Search among crystals of space group P3m1 for a wanted mean nearest-neighbour distance

We searched 11 crystals of space group P3m1 for one with a mean nearest-neighbour distance of 2.6564 Å, within 0.0200 Å, calculating the mean nearest-neighbour distance of each candidate in turn with PBEsol in VASP. The table below gives the mean atomic mass of every candidate, which was known beforehand.

```
candidate   mean atomic mass (u)
ScAlAs2                     55.4
ZrHfCN                      73.9
MnSiN2                      27.8
CdHgTeSe                   129.9
TaV2CN2                     53.8
LiInTe2                     94.2
InAgO2                      63.7
MnZnSe2                     69.6
In4Sb3N                    104.8
GaCuSO                      45.3
Cd8TeSe4S3                  89.9
```

Among crystals of space group P3m1, earlier results indicated that the mean nearest-neighbour distance was mostly larger where the mean atomic mass was higher. The search was guided by this. The first candidate was MnSiN2, whose mean nearest-neighbour distance came out at 1.7738 Å. Since the value was too low, the next candidate had a higher mean atomic mass. This was CdHgTeSe, with a mean atomic mass of 129.9 u, and it gave 2.6983 Å. Since the value was too high, the next candidate had a lower mean atomic mass. This was In4Sb3N, with a mean atomic mass of 104.8 u, and it gave 2.5736 Å. No crystal was found. The guiding rule, together with the values obtained so far, narrowed the expected mean atomic mass to the range from 104.8 u to 129.9 u, yet no candidate left untried lay within it. The nearest value came from CdHgTeSe, which gave 2.6983 Å.